Setting the biaxial strain in the (001) plane to obtain a target density for AlCu (C2/m)

Using VASP and PBEsol, we look for the biaxial strain in the (001) plane at which the calculated density of AlCu (C2/m) equals 5.49 g/cm³, allowing a deviation of 0.01 g/cm³. Only 0, +0.75, +1.5 and +2.25 % are available as settings for the runs, and any answer must be chosen from among them.

As a starting point we take +2.25 %, and the result is 5.35 g/cm³. Our current result is too low, and we know that stretching a crystal usually lowers its density. This tells us which side of the range to search, and the next run, with +0.75 %, gives 5.46 g/cm³. A linear estimate from the last two runs puts the target at roughly +0.34 %. The nearest setting available is 0 %, which gives 5.51 g/cm³. Since 0 % and +0.75 % are neighbouring settings and neither of their results comes within the tolerance of the target, there is nothing left to try, even though the target of 5.49 g/cm³ lies between them. We therefore record 0 %, with 5.51 g/cm³, as the closest setting, and note that linear interpolation puts the target at about +0.30 %.